Among 12 crystals that contain sulfur, one is sought whose minimum direct gap equals 3.419 eV to within 0.080 eV. Candidates are calculated one by one with HSE06 in VASP. For all candidates, the mean atomic mass is known in advance. The values are as follows.

| candidate | mean atomic mass (u) |
|---|---|
| Li2ScInS4 (P222_1) | 38 |
| ZnS (rock salt) | 49 |
| SnS2 (Fd-3m) | 61 |
| AlCuS2 (P6_3/mmc) | 39 |
| MgZnS2 (R-3m) | 38 |
| ScInAu2S4 (P222_1) | 85 |
| HfS2 (Pca2_1) | 81 |
| CdCu2GeSe2S2 (C2) | 67 |
| GaAuS2 (R-3m) | 83 |
| CaCu2GeSe2S2 (C2) | 58 |
| ZnHgS2 (R3m) | 83 |
| HgS (wurtzite) | 116 |

Previous results for crystals that contain sulfur relate the two properties. Those with a higher mean atomic mass mostly have a smaller minimum direct gap, and this directs the choice.

1. The search starts with CdCu2GeSe2S2, which gives 1.298 eV.
2. The result falls short of the target. The next candidate should have a lower mean atomic mass, and MgZnS2, at 38 u, is chosen. It yields 3.348 eV.

This crystal is the one sought, and the search ends.